Which of 9 crystals of two elements has a minimum direct gap of 1.27 eV, within 0.07 eV? The minimum direct gap is calculated with rVV10 in VASP, one candidate at a time.

The table lists the mean nearest-neighbour distance for each candidate, taken from earlier calculations.

| candidate | mean nearest-neighbour distance (Å) |
|---|---|
| MoS2 (R3m) | 2.436 |
| WTe2 (P6_3/mmc) | 2.774 |
| Sb2Se3 (Pnma) | 2.726 |
| H5C7 (P2_1) | 1.144 |
| AlSb (zinc blende) | 2.712 |
| Se2C (rutile) | 1.716 |
| CO2 (rutile) | 1.177 |
| ZnS (zinc blende) | 2.364 |
| ZnS (wurtzite) | 2.364 |

Earlier results for crystals of two elements show that a larger mean nearest-neighbour distance mostly goes with a smaller minimum direct gap. This guides the choice.

For CO2, the first candidate, the minimum direct gap comes out as 6.67 eV. Too high, so the search moves to a larger mean nearest-neighbour distance and takes WTe2 (2.774 Å), which yields 0.89 eV. Linear estimate: a mean nearest-neighbour distance of about 2.669 Å. Nearest remaining candidate: AlSb, at 2.712 Å, giving 1.03 eV. Since the result lies below the target, MoS2 comes next, with a smaller mean nearest-neighbour distance of 2.436 Å. Its value is 1.61 eV. The search closes here. From the results and the rule used to pick candidates, the wanted mean nearest-neighbour distance lies between 2.436 Å and 2.712 Å, and none of the untried crystals has a value in that range. Closest so far: AlSb, with 1.03 eV.